From 13 crystals of space group Pmm2, find one with an effective hole mass of 0.731 mₑ, to within 0.090 mₑ. Candidates are calculated singly with PBE in the unnamed plane-wave code.

The minimum direct gap of each candidate is known from earlier calculations:

| candidate | minimum direct gap (eV) |
|---|---|
| SrHgPCl | 0.8 |
| Zr2HfGeO8 | 1.0 |
| Sc3InN4 | 1.4 |
| TiSnPb2O6 | 1.9 |
| Zr2HfSiO8 | 1.6 |
| Hf3TiS8 | 1.1 |
| ZnCdSeS | 0.9 |
| ZrWO5 | 1.9 |
| Y2Sc3Al2InN8 | 0.7 |
| HfSnPb2O6 | 2.2 |
| HfWO5 | 1.5 |
| B4SbAs2P | 0.8 |
| Zr3HfS8 | 1.0 |

For crystals of space group Pmm2, earlier results suggest that a larger minimum direct gap mostly comes with a larger effective hole mass. The candidates are picked with this in mind. The search begins with TiSnPb2O6, which gives 0.617 mₑ. Below the target: a larger minimum direct gap is needed, and HfSnPb2O6, at 2.2 eV, gives 0.691 mₑ. The search therefore ends here, after two runs, with the crystal that reaches 0.731 mₑ.